### Tuning the strain normal to the plane of Si3SnO8 (C2) by biaxial strain in the (001) plane

Runs with PBE in VASP 6.6.1 are used to pin down the biaxial strain in the (001) plane at which the strain normal to the plane of Si3SnO8 (C2) equals 0.282 %, to within 0.020 %. Runs can only be done at -2, -1, +1 and +2 %. Nothing in between is available.

At -1 % the calculation returns 0.129 %.

Current result too low. Physically, a crystal that is stretched in a plane usually gets thinner across it. That points towards -2 %, which returns 0.271 %.

Inside the tolerance, so no further runs are needed. Two runs in all.